At which biaxial strain in the (100) plane does MnCoPd2 (Pmmm) reach a mean nearest-neighbour distance of 2.696 Å, to within 0.003 Å? This is settled by PET-OMat-S calculations run in UPET 0.3.1. Available settings for the runs: -1.2, 0, +1.2 and +2.4 %, and no others.

A first run is made at +2.4 % and gives 2.712 Å. Current result is too high, and stretching a crystal usually moves its atoms apart. That points to +1.2 %, which comes out at 2.698 Å. This meets the tolerance. Search finished.